At which biaxial strain in the (001) plane does the strain normal to the plane of YN (rock salt) come to 0.88 %, within 0.08 %? This is answered by SCAN calculations carried out in VASP 6.6.1. The settings available for runs are limited to -1.6, -0.8, +0.8 and +1.6 %.

The calculation at +0.8 % yields -0.40 %. It is known that a crystal that is stretched in a plane usually gets thinner across it. With the current value too low, -0.8 % was therefore chosen next, and 0.41 % was obtained. A straight line through the last two runs reaches the target at about -1.73 %. The nearest available setting is -1.6 %, which gives 0.83 %. Since the target is reached within the tolerance, the search is complete.